Goal: among 13 crystals that contain germanium, a crystal with a band gap of 1.60 eV (within 0.10 eV). Each candidate was run singly with PBEsol in Quantum ESPRESSO 7.5.

For each candidate the formation energy had been calculated before. The table gives these values.

| candidate | structure | formation energy (eV/atom) |
|---|---|---|
| Sr6GeCO2 | Imm2 | -1.108 |
| Pd8SiGe3 | Pmm2 | -0.475 |
| Si3Ge4Sn | Pmm2 | 0.045 |
| NbV3Si3Ge | Pm | -0.350 |
| GeSnPb5C5 | Cm | 1.234 |
| W2Si3Ge | Amm2 | -0.322 |
| Au2Ge2Te5 | P-3m1 | -0.058 |
| Ge4C | Imma | 0.632 |
| ZrSiGePbO8 | P2 | -2.092 |
| Ba3GeO5 | I4/mcm | -2.573 |
| CaLiGeHO4 | P2_1 | -2.142 |
| V4Co4SiGe3 | P-43m | -0.490 |
| HfGe2SnO8 | Cmmm | -2.123 |

Earlier results for crystals that contain germanium showed that those with a higher formation energy mostly had a smaller band gap. This guided the choice of candidates. Run 1 was on Ge4C. The band gap came to 0.00 eV. Result too low. Moved to a lower formation energy with Sr6GeCO2 (-1.108 eV/atom): 0.67 eV. To bring the value up toward the target, a lower formation energy was tried: HfGe2SnO8, at -2.123 eV/atom, which gave 1.79 eV. Fitting a straight line to the last two results pointed to a formation energy of about -1.951 eV/atom. Next was ZrSiGePbO8, with -2.092 eV/atom, the nearest available. Result: 1.62 eV. That matched the target of 1.60 eV within the tolerance, and the search among crystals stopped here.